For Cr4AlCuS8 (F-43m), we look for the pressure that brings the volume per atom to 16.315 Å³, within 0.080 Å³. Each run uses PBEsol in GPAW 26.7.0. The runs are limited to 0, 4, 8 and 12 GPa, and nothing in between.

We begin with 0 GPa, which gives 16.949 Å³. Right now we are too high. Here the physics helps: pressure lowers the volume per atom. That points us to 4 GPa, which gives 16.349 Å³. Close enough: the result sits within the tolerance, so the search ends here.